Goal: among 12 crystals of space group F-43m that contain sulfur, find one with a transverse speed of sound of 2.946 km/s (tolerance 0.040 km/s). Each candidate is calculated separately in UPET 0.3.1 at the PET-OMat-S level. From previous calculations, the volume per atom of each candidate is listed below.

```
candidate,volume per atom (Å³)
ReTeS,21.77
GaCo4AuS8,16.31
AlW4S8,18.05
GaFe4S8,16.48
CaZnCr4S8,19.56
WSBr,21.50
Mn4GeS8,16.39
Nb4FeS8,19.58
MoTeS,22.67
FeMo4S8,18.02
Ni4GeS8,17.54
NiCuRh4S8,16.76
```

Earlier results for crystals of space group F-43m that contain sulfur show that those with a larger volume per atom mostly have a lower transverse speed of sound. This guides the choice.

Beginning with WSBr gives 1.915 km/s.

The result is below target. Next comes GaCo4AuS8, whose volume per atom is smaller at 16.31 Å³, and it gives 3.102 km/s.

On a linear estimate, the required volume per atom is about 16.99 Å³. The nearest remaining crystal, NiCuRh4S8 with 16.76 Å³, gives 2.287 km/s.

Drawing a straight line through the two latest points gives a volume per atom of roughly 16.40 Å³. Mn4GeS8, with 16.39 Å³, is nearest and yields 2.952 km/s.

Match found. The search ends with this crystal.